**Matching a chosen band gap within crystals that contain lead**

Which of these 11 crystals that contain lead comes to a band gap of 2.34 eV within 0.09 eV? Candidates are taken one at a time, with r2SCAN calculations in VASP. These runs used structures relaxed previously with PBEsol.

For guidance, the known mean atomic mass of each candidate:

<table>
<tr><th>candidate</th><th>structure</th><th>mean atomic mass (u)</th></tr>
<tr><td>Mg2Pb</td><td>antifluorite</td><td>85.27</td></tr>
<tr><td>ZrSnPb2O6</td><td>Fm-3m</td><td>72.03</td></tr>
<tr><td>Sn3PbSe4</td><td>Pm-3m</td><td>109.90</td></tr>
<tr><td>ZrTi2Pb3O9</td><td>P4/mmm</td><td>63.50</td></tr>
<tr><td>CrPb2TeSe2</td><td>P3m1</td><td>125.32</td></tr>
<tr><td>Pb4TeSe2S</td><td>Pmm2</td><td>143.30</td></tr>
<tr><td>Ag2SnPbTe4</td><td>I-4</td><td>131.51</td></tr>
<tr><td>GeSnPbC</td><td>P3m1</td><td>102.64</td></tr>
<tr><td>Y2ZrPbO6</td><td>R32</td><td>57.22</td></tr>
<tr><td>BaMnPb2</td><td>I4/mmm</td><td>151.67</td></tr>
<tr><td>SrTaPbBiO6</td><td>Cm</td><td>78.07</td></tr>
</table>

As a guide: in earlier results for crystals that contain lead, a higher mean atomic mass usually came with a smaller band gap. We begin with Sn3PbSe4. Its band gap is calculated as 0.00 eV. Since that is too low, Y2ZrPbO6 is run next for its lower mean atomic mass (57.22 u). It gives 2.28 eV. This crystal is the one sought, and the search ends.